The question for MoS2 (P6_3/mmc) is at which biaxial strain in the (0001) plane its minimum direct gap reaches 1.53 eV, within 0.02 eV. We are answering it with LDA calculations in PySCF 2.15.1. The crystal structures were relaxed beforehand with PBE+D3(BJ). For now, the set of settings we can run is limited to -1, 0, +1 and +2 %.

The first run, at -1 %, gives 1.86 eV.

A value that is too high from the very end of the range narrows things down to one side. Our next run therefore used 0 %, and it returned 1.74 eV.

Following a straight line through the last two runs, the target should be near +1.7 %. At +2 %, the nearest setting available, we get 1.53 eV.

With that inside the tolerance, we can stop. The search used three runs altogether.